## Share of Na replaced by Li needed for a given mean nearest-neighbour distance in NaScNCl (R3m)

This entry records a search for the share of Na replaced by Li at which NaScNCl (R3m) attains a mean nearest-neighbour distance of 2.279 Å to within 0.002 Å, using PBEsol in VASP. Calculations for this entry are available only at 0, 33.3, 66.7 and 100 %.

The search begins at 66.7 %, where the result is 2.284 Å.

This is too high, and since a single run does not show which way to go, a second one is made at 33.3 %, giving 2.328 Å.

The last step went the wrong way, so the next run is at 100 %, on the other side, and gives 2.279 Å.

The result lies within the allowed deviation from the target, so the search ends after three runs.

The table that follows lists each of these runs in turn, in the order they were made.

```
share replaced (%)  mean nearest-neighbour distance (Å)
66.7                                              2.284
33.3                                              2.328
100                                               2.279
```